Thickness of a film with (010) faces as a control of the electron affinity in Hg4TeSeS2 (Cm)

We determine the thickness of a film with (010) faces at which the electron affinity of Hg4TeSeS2 (Cm) reaches 4.63 eV, within 0.04 eV, using PBEsol calculations in Quantum ESPRESSO 7.5. Calculations are available only at 4.3, 6.5, 8.6 and 10.8 Å.

A first run at 10.8 Å returns 4.83 eV.

Because the first run, at the end of the range, produced a value above the target, the search continued on the only side left. The run at 8.6 Å gave 4.64 eV. The target of 4.63 eV is thus met within the tolerance, and the search stops here.